The question is which of 15 crystals of space group R3m has a band gap of 3.14 eV, within 0.30 eV. The band gap is calculated for one candidate at a time with G0W0@PBE in VASP 6.6.1. Structural relaxation was done separately with PBEsol, and the relaxed structures were used as input. The known values of mean atomic mass for all candidates are given in the following table.

```
candidate   mean atomic mass (u)
Al4As3P                       45
MgCdTe2                       98
TlBiTeSe                     155
NaBiTeSe                     110
GeSiC2                        31
AgPO3                         37
K3Li3AsP                      31
KCNO                          20
LiAlTe2                       72
ZrHfSn2O6                     60
Al2GaInP4                     45
YGaN2                         47
Hf2NiPtSn2                   141
GaBN2                         27
NaCNO                         16
```

Previous results on crystals of space group R3m were used as a guide. For these, a higher mean atomic mass has mostly been accompanied by a smaller band gap.

Starting with TlBiTeSe, a value of 0.47 eV is found. The value is too low. A candidate with a lower mean atomic mass, MgCdTe2 at 98 u, was calculated next and yields 2.27 eV. A linear estimate from the last two results places the target near a mean atomic mass of 70 u. The closest remaining candidate is LiAlTe2, at 72 u, which gives 1.59 eV. The result for LiAlTe2 moved away from the target, against the rule of thumb, so mean atomic mass is evidently not all that matters. The search is continued. To bring the result up, AgPO3 was tried, having a lower mean atomic mass of 37 u. It gives 3.20 eV. AgPO3 meets the target with 3.20 eV, after four runs.